## Finding the biaxial strain in the (0001) plane that gives Al2GaAs3 (P3m1) the wanted volume per atom

The question is at which biaxial strain in the (0001) plane the volume per atom of Al2GaAs3 (P3m1) reaches 22.05 Å³, within 0.08 Å³. We answer it with PBEsol calculations in VASP 6.6.1. Runs exist for -2.4, -1.2, 0, +1.2 and +2.4 %. Those are the only settings we can pick from.

Starting at +2.4 %, the result is 23.67 Å³. The value so far is too high. We know that stretching a crystal usually gives it more volume, so the next setting should lie on the side that corrects this. That points to +1.2 %, which gives 23.26 Å³.

A linear estimate from the last two points puts the target near -2.3 %. So we go to -2.4 %, the closest available setting, and get 22.04 Å³. Since this is within the tolerance of the target value, there is no need for another run.